### Tuning the transverse strain of CdPbTe2 (R-3m) through the strain along [0001] under uniaxial stress

For CdPbTe2 (R-3m), I determine with r2SCAN calculations in the unnamed code the strain along [0001] under uniaxial stress at which the transverse strain comes to 0.385 % within 0.080 %. The settings available to me were -2.4, -1.2, +1.2 and +2.4 %, and I have no results in between.

My first run, at +2.4 %, gives −0.758 %. At this point my result was too low. It is known that a crystal that is stretched in one direction usually shrinks across it, so the next setting I chose was +1.2 %, and it yielded −0.377 %. From a linear estimate based on the last two runs, I expect the target near −1.2 %. I run the closest available setting, −1.2 %, and obtain 0.421 %. This is close enough to 0.385 % to meet the tolerance, and I stopped there.